Of 8 crystals of space group Cmm2, one with a minimum optical phonon frequency of 171.82 cm⁻¹, within 4.00 cm⁻¹, is sought. Each candidate is calculated in turn with MACE-MPA-0+D3(BJ) in MACE. The table gives the known mean atomic mass of each candidate.

```
candidate   mean atomic mass (u)
HfGe2SnO8                   47.5
ZrHfSn2O8                   52.9
ZrHfGe2O8                   45.2
SiGe2SnO8                   35.0
NbCu3Te2S2                  75.4
BeCd3Se2S2                  71.0
Si2GeSnO8                   31.3
MgCd3Se2S2                  72.9
```

Earlier results for crystals of space group Cmm2 show that those with a higher mean atomic mass mostly have a lower minimum optical phonon frequency. This guides the choice among the candidates.

For HfGe2SnO8, the first candidate, the minimum optical phonon frequency is 107.99 cm⁻¹.

Too low. Next candidate, lower in mean atomic mass: Si2GeSnO8 (31.3 u), with 173.48 cm⁻¹.

The target is 171.82 cm⁻¹, and this crystal meets it. Total: two runs.